The goal is a formation energy of -0.825 eV/atom, within 0.030 eV/atom. We test 14 crystals of space group C2/m that contain chlorine one by one, using rev-vdW-DF2 in VASP 6.6.1. Earlier calculations provide the following values of volume per atom.

```
candidate	volume per atom (Å³)
FeCl2	20.57
Mg3Bi2S2Cl8	24.51
GaTlBr2Cl2	27.08
Cd3Bi2S2Cl8	26.25
MnCdCl4	23.72
CuCl2	21.43
FeCuCl4	20.78
Hg3Bi2S2Cl8	26.84
CoCl2	20.03
KGaBr2Cl2	27.08
MnCl2	22.14
ZrHfBr4Cl2	28.72
Zn3Bi2S2Cl8	23.97
FeNiCl4	20.05
```

For crystals of space group C2/m that contain chlorine, volume per atom and formation energy mostly move in opposite directions in earlier results. A larger volume per atom therefore suggests a lower formation energy. A first calculation, for MnCl2, gives -1.173 eV/atom. Since this is too low, a crystal with a smaller volume per atom is taken next: CoCl2, with a volume per atom of 20.03 Å³, which gives -0.676 eV/atom. Linear estimate: a volume per atom of about 20.66 Å³. Nearest remaining candidate: FeCl2, at 20.57 Å³. Result: -0.815 eV/atom. This is the crystal sought. In total, three runs were made.